Among 9 crystals of space group Cmc2_1, we look for one with a minimum direct gap of 1.084 eV, within 0.100 eV, calculating the minimum direct gap with PBEsol in VASP 6.6.1 for one candidate at a time. Each candidate's mean nearest-neighbour distance is already available from earlier calculations, and we list these values here.

```json
[
  {"candidate": "BaSr2Sb2", "mean nearest-neighbour distance (Å)": 3.30},
  {"candidate": "Cu2SiO3", "mean nearest-neighbour distance (Å)": 1.71},
  {"candidate": "GePbO2", "mean nearest-neighbour distance (Å)": 1.99},
  {"candidate": "Zn2CdTe3", "mean nearest-neighbour distance (Å)": 2.66},
  {"candidate": "YAl2N3", "mean nearest-neighbour distance (Å)": 1.95},
  {"candidate": "Na2GeO3", "mean nearest-neighbour distance (Å)": 1.93},
  {"candidate": "Mg3Hf2O7", "mean nearest-neighbour distance (Å)": 2.02},
  {"candidate": "Cd3Se2S", "mean nearest-neighbour distance (Å)": 2.56},
  {"candidate": "BaCa2P2", "mean nearest-neighbour distance (Å)": 2.92}
]
```

Earlier work on crystals of space group Cmc2_1 shows that their mean nearest-neighbour distance and minimum direct gap mostly move in opposite directions: a larger mean nearest-neighbour distance tends to mean a smaller minimum direct gap. This informs our choice.

The first candidate is Mg3Hf2O7, with a minimum direct gap of 4.479 eV.

Since the value is too high, the next candidate should have a larger mean nearest-neighbour distance. We chose BaCa2P2, with 2.92 Å, and found 0.916 eV.

The value lies below the target, so we move to Zn2CdTe3, whose smaller mean nearest-neighbour distance of 2.66 Å should help. It gives 1.027 eV.

This is within the tolerance of the target value, so this crystal is the one we were looking for, found after three runs.